The question is at which share of Ge replaced by As the lattice parameter a of Ge (diamond) reaches 5.698 Å, within 0.003 Å. Calculations with PBEsol in GPAW are used to answer it. Calculations are available only at 0, 3.12, 6.25 and 12.5 %.

Starting at 12.5 %, the calculation returns 5.739 Å.

The first run used an extreme setting, and its value was too high. Only settings on one side therefore remain. The next run uses 3.12 %. It gives 5.704 Å.

The direction was correct, but the step was too short. The search continues at 0 %, which yields 5.688 Å.

The neighbouring settings 0 % and 3.12 % bracket the target of 5.698 Å. Neither result lies within the tolerance. The closer of the two is 3.12 %, with 5.704 Å. A straight line between the two results reaches the target at about 2.0 %.